The question addressed here is which pressure gives HfTi2MoN4 (P3m1) a lattice parameter c of 10.5757 Å, to within 0.0030 Å. Runs are carried out with PBEsol in VASP 6.6.1. Calculations can be run only at the following settings: 0, 1.5, 3, 4.5 and 6 GPa.

The first run, at 1.5 GPa, gives 10.5917 Å.

The value so far is too high. Since pressure usually shortens the lattice parameters, the next setting lies on the side this indicates, and 4.5 GPa gives 10.5601 Å.

Fitting a straight line to the last two results puts the target at roughly 3.0 GPa. The closest setting that can be used is 3 GPa, and it gives 10.5757 Å.

With 10.5757 Å at 3 GPa, the target of 10.5757 Å is met. The search is complete after three runs.